### The band gap of crystals that contain gallium: a search for a given value

Calculations with r2SCAN in the unnamed code are performed on one candidate at a time to find which of 11 crystals that contain gallium has a band gap of 3.55 eV, within 0.10 eV.

Earlier calculations provide the volume per atom for each candidate, as summarized below.

| candidate | structure | volume per atom (Å³) |
|---|---|---|
| GaB3As4 | Pmm2 | 15.7 |
| GaGe2 | P6/mmm | 21.7 |
| Ga4SbP3 | P-43m | 22.2 |
| Ga2Si3 | P-3m1 | 18.2 |
| Ga3InP4 | P-4m2 | 21.5 |
| InGaZnO4 | R3m | 11.6 |
| GaN | P6_3/mmc | 11.2 |
| Al2GaN3 | P-4m2 | 10.7 |
| Ga2O3 | R-3c | 9.6 |
| GaCd2 | I4/mmm | 21.3 |
| GaSb3 | Cu3Au type | 25.9 |

In earlier results for crystals that contain gallium, crystals with a larger volume per atom were mostly found to have a smaller band gap, and this was taken into account in choosing the next candidate.

The first crystal examined is Ga2Si3, and its band gap is 0.00 eV. The result lies below the target. Accordingly, Ga2O3, whose volume per atom of 9.6 Å³ is smaller, is calculated next and gives 3.55 eV. This crystal meets the target within the tolerance and is thus the one being looked for.